One candidate at a time, PET-MAD-S 1.6 calculations in UPET give the maximum zone-centre phonon frequency without LO shift of 12 crystals that contain chlorine until one reaches 1457.58 cm⁻¹, within 50.00 cm⁻¹.

Known in advance, the mean atomic mass of each candidate is listed below:

```
candidate,structure,mean atomic mass (u)
LiScN2Cl2,P2_1/c,25.14
BaCdCl2F2,R-3m,59.77
K5PS4Cl2,Amm2,35.47
ScAg3Cl4F2,I4/mmm,54.84
Ag2AuAsCl6,Fm-3m,70.03
Ba2AuClO2,R-3m,89.85
Cs2CdPbCl6,Fm-3m,79.81
NaBr2Cl,P4/mmm,54.56
Cs2CuBiCl6,P4/mmm,75.10
CsKAgSbCl6,P4/nmm,61.43
Tl2BrCl,P4mm,131.03
NaAsNCl,R3m,36.84
```

The choice rests on earlier results for crystals that contain chlorine. There, the maximum zone-centre phonon frequency without LO shift is mostly lower where the mean atomic mass is higher.

A first run on NaAsNCl returns a maximum zone-centre phonon frequency without LO shift of 485.63 cm⁻¹. Too low. A crystal with a lower mean atomic mass comes next: LiScN2Cl2, at 25.14 u. It gives 1836.07 cm⁻¹. A straight line through the last two results puts the target at a mean atomic mass of about 28.42 u. Closest among those left is K5PS4Cl2 (35.47 u), which gives 532.05 cm⁻¹. No match was found. Given the rule that guided the search and the values found so far, the mean atomic mass of the wanted crystal should fall between 25.14 u and 35.47 u. Every untried candidate lies outside that range. The nearest value came from LiScN2Cl2, at 1836.07 cm⁻¹.